At which strain along [100] under uniaxial stress does the transverse strain of Sc4AlN5 (I4/mmm) come to −0.27 %, within 0.03 %? Calculations with PBE in VASP answer this. The available settings are limited to -2, -1, +1 and +2 %, and no runs are possible between or beyond them.

Starting at −2 %, the calculation gives 0.37 %. So far the result is too high. It is known that a crystal that is stretched in one direction usually shrinks across it, and this points to +1 % as the next setting. That run gives −0.18 %. The value approached the target without reaching it, so the next run moves on to +2 %. It gives −0.35 %. Since +1 % and +2 % are adjacent settings and their results enclose −0.27 % without meeting the tolerance, no setting satisfies the search. The nearest result, −0.35 %, belongs to +2 %. Linear interpolation between the two results suggests about +1.5 % for −0.27 %.